We seek the share of F replaced by Br at which KF (rock salt) has a Debye temperature of 258.4 K. A deviation of 8.0 K is accepted. The Debye temperature is calculated with PBEsol, using VASP. Runs are possible at 0, 25, 50, 75 and 100 %, and at no other setting.

At 0 %, the starting point, the value is 331.9 K.
The value from the first run is too high. That run used the outermost setting, so nothing lies further in that direction. We therefore turn to 25 %, and obtain 258.5 K.
This is within the tolerance. No further run is needed.